**Screening crystals of three elements by density**

The question here is which of 17 crystals of three elements has a density of 11.7 g/cm³, within 0.3 g/cm³. The density is calculated one candidate at a time with r2SCAN in VASP 6.6.1.

The mean atomic mass of each candidate is already known and is listed in the table below.

\begin{tabular}{lrr}
\hline
candidate & structure & mean atomic mass (u) \\
\hline
Au4NF & P-43m & 137 \\
KBiO3 & cubic perovskite & 59 \\
Al2SbAs & R3m & 63 \\
ZrTiSn2 & Pmn2\_1 & 94 \\
Ga3As2P & P3m1 & 65 \\
PdPtAs4 & P2\_1/c & 100 \\
YNi4B & P6/mmm & 56 \\
CaVO3 & Cmcm & 28 \\
Nb2Cr3Mo & R-3m & 73 \\
TiOsP & P-62m & 90 \\
NaSrSb & half-Heusler & 77 \\
Mg6Te5Se & C2/m & 72 \\
Zn2SnO4 & Cmmm & 45 \\
Tl3BiCl6 & Fm-3m & 103 \\
ZrNbPt2 & Amm2 & 144 \\
ScTaO4 & P2\_1/c & 48 \\
HfPtSi2 & Pmn2\_1 & 107 \\
\hline
\end{tabular}

Earlier results for crystals of three elements show that those with a higher mean atomic mass mostly also have a higher density. This was used to guide the choice of candidates.

Starting with TiOsP, the density comes out as 10.7 g/cm³. Since the result is below the target, a crystal with a higher mean atomic mass is chosen next. This is PdPtAs4, whose mean atomic mass is 100 u, and it gives 9.2 g/cm³. Against the rule of thumb, PdPtAs4 gives a value further from the target. So the mean atomic mass is only a rough guide, and more candidates are tried. Since the result is below the target, a crystal with a higher mean atomic mass is chosen next. This is HfPtSi2, whose mean atomic mass is 107 u, and it gives 11.6 g/cm³. This is within the tolerance of the target, so this crystal is the one that was looked for.